At what biaxial strain in the (001) plane does the density of SiGeO4 (C2) reach 2.889 g/cm³, within 0.010 g/cm³? Calculations with MACE-MPA-0 in MACE answer the question. The calculations could be run only at -3.6, -2.4, -1.2 and 0 %.

The search begins at -3.6 %, which gives 2.948 g/cm³.

A known effect guides the next step: stretching a crystal usually lowers its density. The value so far is too high. So the search moves to -2.4 %. That run gives 2.882 g/cm³.

That is within the tolerance, so the search ends here.